The question is which of 8 crystals of four elements has a formation energy within 0.07 eV/atom of -2.07 eV/atom. r2SCAN calculations in VASP 6.6.1 are done for one candidate at a time. The table below lists the mean nearest-neighbour distance of each candidate, taken from earlier calculations.

```
candidate     structure  mean nearest-neighbour distance (Å)
TiNbMo2Si8           Pm                                2.534
LuPb2AsO6        P4/mmm                                2.117
MgSnSbP      I2_12_12_1                                2.625
La3YZr4O14         R-3m                                2.151
Mg2Zn4Se3S3        P3m1                                2.405
Mg2ZnCdO4        P4/mmm                                2.201
Ga4Si2SeS           I-4                                2.406
Zr4SeC2S          P-6m2                                2.437
```

Among crystals of four elements, a larger mean nearest-neighbour distance has mostly gone together with a higher formation energy in earlier results, and the choice was made accordingly. The search begins with Ga4Si2SeS, which gives -0.32 eV/atom. Because the result is too high, La3YZr4O14 is calculated next, as its mean nearest-neighbour distance of 2.151 Å is smaller. It gives -3.86 eV/atom. The result is too low, so a crystal with a larger mean nearest-neighbour distance is chosen next: Mg2Zn4Se3S3, with 2.405 Å. It gives -1.09 eV/atom. The result is too high, so a crystal with a smaller mean nearest-neighbour distance is chosen next: Mg2ZnCdO4, with 2.201 Å. It gives -2.09 eV/atom. With this result the search is complete: this crystal is the one required.